Here is our question. Which of 8 crystals of space group Pm has a Young's modulus of 136 GPa, within 3 GPa? We calculate the Young's modulus for one candidate at a time, using PET-OMat-S in UPET.

Earlier calculations give the mean nearest-neighbour distance of each candidate. The table below lists these values.

\begin{tabular}{lr}
\hline
candidate & mean nearest-neighbour distance (Å) \\
\hline
CrMo3CN3 & 2.12 \\
Al2BiSb & 2.72 \\
Ni3IrSi4 & 2.32 \\
Pt2SiGe & 2.47 \\
Hf2Ti2VSi3 & 2.56 \\
CoPd2PtSi4 & 2.37 \\
Ni3PdSiGe3 & 2.38 \\
LiPd3Pt6 & 2.73 \\
\hline
\end{tabular}

The mean nearest-neighbour distance is a good guide here. For crystals of space group Pm, earlier results show that a larger mean nearest-neighbour distance mostly means a lower Young's modulus. We choose candidates with this in mind.

First we calculate Pt2SiGe. The result is 124 GPa.

The result is below what we want. We turn to Ni3PdSiGe3, which has a smaller mean nearest-neighbour distance of 2.38 Å. Its calculation gives 136 GPa.

This is the crystal we were looking for. The search stops here.